Finding the share of Se replaced by Te that gives GeSe (single layer) a target band gap

At which share of Se replaced by Te does the band gap of GeSe (single layer) reach 0.97 eV, within 0.01 eV? Calculations with PBE in GPAW 26.7.0 answer this. Calculations can only be carried out at the following settings: 0, 25, 50, 75 and 100 %.

The search begins with a run at 25 %, which gives 1.02 eV. This is too high, and a single run does not show which way to go, so a second run is made at 0 %. It gives 1.14 eV. This moved the value the wrong way. A run at 50 %, on the other side, gives 0.97 eV. That result is close enough to 0.97 eV, and the search stops after three runs.